Volume per atom of Si3N4 (P31c) as a function of biaxial strain in the (10-10) plane

At which biaxial strain in the (10-10) plane does the volume per atom of Si3N4 (P31c) reach 10.439 Å³, within 0.020 Å³? PBE calculations in VASP are used to find out. The accessible settings are limited to -2.4, -1.6, -0.8 and 0 %.

At 0 %, the first calculation yields 10.676 Å³. The value so far is too high. Since stretching a crystal usually gives it more volume, the next run uses -1.6 %, which gives 10.445 Å³. The tolerance is met, and the search concludes.